The task is to find the biaxial strain in the (001) plane giving HfTiGe2 (Pmma) a volume per atom of 17.06 Å³, to within 0.01 Å³. Runs are done with PBEsol in GPAW 26.7.0. Runs are possible only at 0, +1, +2 and +3 %.

We start at 0 % and obtain 16.96 Å³.

It is known that stretching a crystal usually gives it more volume. With the value too low, the next setting is +2 %, and it gives 17.13 Å³.

A straight line through the last two runs reaches the target at about +1.2 %. The nearest available setting, +1 %, gives 17.05 Å³.

The result meets the target of 17.06 Å³ within tolerance, and the search is complete.